Locating a desired value of density among crystals of space group Pmmm

To find which of 9 crystals of space group Pmmm reaches a density of 4.8 g/cm³ to within 0.2 g/cm³, candidates were calculated in turn using PET-OMAD-S as implemented in UPET 0.3.1.

The table below gives the known mean atomic mass of every candidate.

```
candidate   mean atomic mass (u)
Zr2SiGeTe8                 108.7
Al2AsP                      40.0
GeSn3O8                     46.4
AlNiCuMo                    61.3
HfWO4                       71.1
Pb6Te3SeS2                 147.4
Ta3NbSi4                    93.5
Ti3GeO8                     28.7
ZrTi3Si4                    43.4
```

The choice was guided by earlier results for crystals of space group Pmmm, in which a higher mean atomic mass usually accompanied a higher density. A calculation for Ta3NbSi4, the first candidate, yields 10.1 g/cm³. The result lies above the target, and the search moves to a lower mean atomic mass. For Ti3GeO8 (28.7 u) the calculation yields 4.7 g/cm³. After two runs, Ti3GeO8 gives 4.7 g/cm³, which satisfies the target.